Selection of a crystal from films that contain potassium by its ionisation energy

A crystal with an ionisation energy of 7.366 eV, to within 0.200 eV, is to be found among 12 films that contain potassium. Each candidate is calculated in turn with PBE in GPAW 26.7.0.

Earlier calculations provide the band gap of every candidate. The values are shown below.

| candidate | crystal structure | film | band gap (eV) |
|---|---|---|---|
| KBH4(110) | F-43m | 11.9 Å | 5.2 |
| K2PdAs2(100) | Cmcm | 13.2 Å | 0.2 |
| RbKIBr(110) | P4/mmm | 7.1 Å | 4.1 |
| KTlI2(110) | P4/mmm | 6.1 Å | 2.8 |
| RbKAu2(110) | Heusler | 14.5 Å | 0.5 |
| KNa2AuO2(001) | Pnnm | 7.9 Å | 1.2 |
| Cs2KScCl6(110) | Fm-3m | 7.8 Å | 4.1 |
| KInTe2(101) | I4/mcm | 11.4 Å | 1.3 |
| K2TiF6(10-10) | P-3m1 | 15.1 Å | 4.8 |
| KClO4(001) | Pnma | 7.4 Å | 5.6 |
| K2SiBrF5(110) | – | 12 Å, Br at the surface | 1.6 |
| CsK2I3(110) | – | 10 Å, K at the surface | 2.9 |

For films that contain potassium, earlier results indicate that the band gap and the ionisation energy mostly rise together. Candidates were therefore chosen on this basis. The calculation for the first candidate, KBH4(110), yields 6.459 eV. Since the value is too low, a candidate with a larger band gap is chosen. KClO4(001) (5.6 eV) gives 7.423 eV. The target of 7.366 eV is matched within the tolerance by this crystal, and the search was closed after two runs.